### Screening crystals of the NiAs type by bulk modulus

This memo tracks a search through 12 crystals of the NiAs type for a bulk modulus of 60 GPa, within 8 GPa. Each candidate is run separately with r2SCAN in VASP 6.6.1.

For each candidate, the formation energy from earlier calculations is listed below.

```
candidate  formation energy (eV/atom)
PdGe                            -0.33
AlAs                            -0.31
MgS                             -1.65
InAs                            -0.10
GeSn                             0.30
InAu                            -0.28
NiSe                            -0.27
VN                              -1.25
MgTe                            -1.00
AlN                             -1.36
GaAs                             0.00
PaN                             -1.33
```

Earlier work on crystals of the NiAs type gives a useful rule of thumb: higher formation energy, mostly lower bulk modulus. That is what steers the next pick.

Starting with MgS, we get a bulk modulus of 81 GPa. That is too high, so we move to a crystal with a higher formation energy: AlN, at -1.36 eV/atom. It gives 266 GPa. That went the wrong way. AlN does not follow the rule of thumb, which tells us formation energy is not all that counts. On with the search. Since the value is too high, we try InAs, which has a higher formation energy of -0.10 eV/atom. Result: 70 GPa. The straight line through the two most recent results hits the target at about -0.04 eV/atom in formation energy. Nearest remaining is GaAs, at 0.00 eV/atom, giving 80 GPa. The result for GaAs goes the opposite way from what the rule of thumb suggests. Clearly more than formation energy is at play here. We keep going. Since the value is too high, we try GeSn, which has a higher formation energy of 0.30 eV/atom. Result: 57 GPa. This is the crystal we were looking for, so the search stops after five runs.